Among 10 crystals of space group P3m1 that contain sulfur, the aim was to find one with a minimum direct gap of 2.841 eV, within 0.080 eV. Each candidate was calculated separately with HSE06 in VASP. All crystals had first been relaxed with PBEsol, and these structures were then used for the calculations.

For all candidates, the mean atomic mass was already available, as shown in the table.

| candidate | mean atomic mass (u) |
|---|---|
| CdS | 72.2 |
| Zn3Cd3TeS5 | 68.4 |
| MgPbS2 | 73.9 |
| Zn2HgS3 | 71.3 |
| Cd3Hg3Se5S | 113.8 |
| Zn3HgSe2S2 | 77.3 |
| MgPb2SeS2 | 97.0 |
| ZnCd5S6 | 68.3 |
| Mg4Te2SeS | 57.9 |
| Zn3CdS4 | 54.6 |

Among crystals of space group P3m1 that contain sulfur, a higher mean atomic mass had mostly come with a smaller minimum direct gap in earlier results, so this trend was followed when picking candidates.

The first calculation was for Zn2HgS3, and the result was 1.802 eV. Since the result was below the target, I moved to a lower mean atomic mass and took Mg4Te2SeS (57.9 u). This gave 2.607 eV. This was too low, so a crystal with a lower mean atomic mass was chosen next: Zn3CdS4, whose mean atomic mass was 54.6 u. It gave 2.824 eV. This crystal was therefore the one sought, found after three runs.